## Search for the strain along a shortest lattice vector under uniaxial stress that gives In6Se5S (single layer) a target minimum direct gap

Target: a minimum direct gap of 1.487 eV for In6Se5S (single layer), within 0.010 eV, reached by adjusting the strain along a shortest lattice vector under uniaxial stress. Each run is a PBE+D3(BJ) calculation in GPAW. The crystal structures had been relaxed with a different method, r2SCAN, before these calculations. The available settings are limited to -2, -1, 0, +1 and +2 %.

The first run is made at 0 %. Result: 1.622 eV. The result exceeds the target. To learn the direction, a second run is made at -1 %. It gives 1.687 eV. A straight line through the two latest results meets the target at about +2.1 %. The setting +2 % is taken as nearest and gives 1.488 eV. With this, the target of 1.487 eV is matched within the tolerance. The search ends here.